Calculations with VASP 6.6.1 at the PBEsol level are employed to determine the share of N replaced by O at which the lattice parameter c of InAlN2 (Cm) equals 5.80 Å within 0.01 Å. Because runs can be performed only at 0, 6.25, 12.5 and 25 %, the discussion that follows is confined to these settings.

The search begins at 12.5 %, where the result is 5.82 Å. This value is too high, and since a single run cannot show which direction to take, a second run is made at 25 %, giving 5.91 Å. Reversing direction after a step the wrong way, the search continues at 6.25 % and obtains 5.79 Å. The run at 6.25 %, giving 5.79 Å, satisfies the target, and the search ends after three runs. An interpolation between the runs places the exact value of 5.80 Å at about 8.33 %.